MgZnAl4O8 (Cm): strain normal to the plane against biaxial strain in the (001) plane

Problem: find the biaxial strain in the (001) plane for which the strain normal to the plane of MgZnAl4O8 (Cm) equals -0.661 % within a tolerance of 0.200 %. Calculations use PBE in VASP 6.6.1. Consider only -1.5, -0.75, +0.75 and +1.5 %, since runs at any other setting are not possible here.

At -0.75 %, the calculation yields 0.793 %. The value so far is too high. Since a crystal that is stretched in a plane usually gets thinner across it, the next setting is +0.75 %. It gives -0.762 %. This meets the target of -0.661 % within the tolerance. The search ends after two runs.